**Finding the strain along [1-100] under uniaxial stress that gives MoN (WC type) its target Fermi velocity**

We want the strain along [1-100] under uniaxial stress at which the Fermi velocity of MoN (WC type) comes to 6.476 ×10⁵ m/s, give or take 0.008 ×10⁵ m/s. Calculations with r2SCAN in VASP should tell us. Keep in mind that the calculations can only be done at -2, -1, 0, +1 and +2 %.

The first run, at -1 %, gives 6.452 ×10⁵ m/s.

This falls short of the target, but from one run the direction is unclear. A run at 0 % gives 6.409 ×10⁵ m/s.

From the last two runs, a linear estimate lands at about -1.6 %. The closest setting we can use is -2 %. Result: 6.491 ×10⁵ m/s.

No setting hits the target. The target of 6.476 ×10⁵ m/s falls between the results for -2 % and -1 %, but neither lands within the tolerance. The closest is -2 %, at 6.491 ×10⁵ m/s. A straight line between the two puts the target at roughly -1.6 %.